## Worked example: the strain along [0001] under uniaxial stress at which SiGeO4 (P6_3) reaches a given mean nearest-neighbour distance

Worked exercise: using PBEsol in Quantum ESPRESSO, determine the strain along [0001] under uniaxial stress for which the mean nearest-neighbour distance of SiGeO4 (P6_3) equals 1.6325 Å to within 0.0008 Å. The calculations can be carried out only at the following settings: -1.5, 0, +1.5 and +3 %.

A first calculation at 0 % yields 1.6380 Å. As the current value is too high and stretching a crystal usually moves its atoms apart, the search moves to -1.5 %. This gives 1.6330 Å. This is within the tolerance, so the search stops here.